At which thickness of a film with (11-20) faces does the minimum direct gap of MgZnO2 (P3m1) reach 2.064 eV, within 0.009 eV? We answer this with PBEsol calculations in VASP. The available settings are 4.9, 6.5, 8.2 and 9.8 Å. Runs at any other setting are not possible.

We start at 6.5 Å. The result is 2.217 eV. The value is too high. We do not yet know the direction, so a second run is made at 8.2 Å. The result is 2.112 eV.

The last step went the right way, but not far enough. So we go on to 9.8 Å. It gives 2.059 eV. The result lies within the tolerance of the target value. We stop.